Matching a target Young's modulus within a set of crystals that contain nitrogen

In this protocol the Young's modulus of 13 crystals that contain nitrogen is calculated one crystal after the other with PET-MAD-S 1.6 in UPET until one of them reaches 82.8 GPa within 10.0 GPa. For each candidate, the formation energy is already known from previous calculations, as the table shows.

```
candidate            formation energy (eV/atom)
Ta2Nb2CN3 (Cm)                            −1.08
HfNb2MoN4 (Cm)                            −1.23
ZrTiTaN3 (P-3m1)                          −1.64
Sc2AlGaN4 (Imm2)                          −1.43
Al2In4Sb4PN (P-4m2)                       −0.10
LaCuNCl (R3m)                             −1.30
Nb5CN4 (R-3m)                             −1.06
W2MoN3 (P3m1)                             −0.19
Al3In3Sb4N2 (P3m1)                        −0.07
HfTi5N6 (P-6m2)                           −1.89
Sc2Al2InN5 (R-3m)                         −1.39
Sc3AlN4 (R-3m)                            −2.00
Zr2Ti2CN3 (R-3m)                          −1.73
```

Since earlier results for crystals that contain nitrogen show a lower Young's modulus mostly accompanying a higher formation energy, this relation serves as a guide in the search. The search starts with Sc2Al2InN5, whose Young's modulus is calculated to be 370.2 GPa. Since the result lies above the target, we turn to a crystal with a higher formation energy, namely Al3In3Sb4N2 at −0.07 eV/atom. It gives 58.3 GPa. From the last two results on a straight line, the target lies at about −0.17 eV/atom in formation energy. The run on W2MoN3 (−0.19 eV/atom) gives 181.0 GPa. Because the last result is too high, we move to Al2In4Sb4PN, whose formation energy of −0.10 eV/atom is higher. The calculation yields 67.1 GPa. In total, four runs were carried out, and the search ends without locating the wanted crystal. From the trend in the results and the guiding rule, its formation energy ought to lie between −0.19 eV/atom and −0.10 eV/atom, but the remaining candidates all fall outside this window. The nearest value found belongs to Al2In4Sb4PN and amounts to 67.1 GPa.